# Identification of a crystal with a prescribed elastic constant C44 among elemental crystals

Among 14 elemental crystals, a crystal with an elastic constant C44 of 69 GPa within 3 GPa is sought. The candidates are calculated one after another with PET-MAD-S 1.6 in UPET. The mean nearest-neighbour distance of each candidate, known from earlier calculations, is listed in the following table.

```
candidate,structure,mean nearest-neighbour distance (Å)
Cs,bcc,5.35
Ca,fcc,3.94
Si,diamond,2.36
Ag,bcc,2.84
Pd,P6_3/mmc,2.76
Zr,fcc,3.22
Si,R-3,2.35
Te,P3_221,2.83
Ag,fcc,2.91
Pb,hcp,3.51
Sb,fcc,3.37
Ag,hcp,2.90
Sn,P6_3/mmc,2.85
Mo,bcc,2.74
```

The choice of candidates was guided by earlier results for elemental crystals, according to which those with a larger mean nearest-neighbour distance mostly show a lower elastic constant C44. The search is begun with Sn, giving 17 GPa. The value is too low, and Si (diamond), having a smaller mean nearest-neighbour distance of 2.36 Å, is therefore examined. It gives 69 GPa. This crystal is therefore the one that was sought, and the search was concluded after two runs.